Here the aim was an ionisation energy of 7.90 eV, within 0.10 eV, among 14 films with (001) faces that contain oxygen. Each candidate was calculated in turn at the r2SCAN level in the unnamed plane-wave code.

Values of the mean nearest-neighbour distance from earlier calculations are available for all candidates and are collected in the table below.

```
candidate     crystal structure    film  mean nearest-neighbour distance (Å)
WPbO4(001)               I4_1/a  14.9 Å                                1.914
LaYO3(001)                 C2/m  22.9 Å                                2.283
NaIO4(001)               I4_1/a   5.7 Å                                1.881
TaGaO4(001)                P2/c  12.4 Å                                1.902
PbSeO3(001)              P2_1/m  19.2 Å                                1.861
LaBiO4(001)                C2/c   6.2 Å                                2.133
ZrHfO4(001)             P-42_1m  19.3 Å                                2.031
SnO2(001)                  Pbcn  10.5 Å                                2.015
CO2(001)               P4_12_12   4.2 Å                                1.286
In2MoO6(001)           P4_2/mnm   4.8 Å                                1.958
Ge2SnO6(001)               C2/c  10.6 Å                                1.791
AuO(001)                   C2/c   5.1 Å                                1.960
HfGeO4(001)              I4_1/a   8.0 Å                                1.827
CdO(001)              rock salt   9.4 Å                                2.344
```

The choice of the next candidate was based on earlier results for films with (001) faces that contain oxygen, in which a larger mean nearest-neighbour distance mostly accompanies a lower ionisation energy.

Starting with WPbO4(001), we obtain an ionisation energy of 7.40 eV.

Being too low, the value calls for a smaller mean nearest-neighbour distance. For HfGeO4(001), with 1.827 Å, the result is 7.85 eV.

This crystal is therefore the one sought, and the search ended after two runs.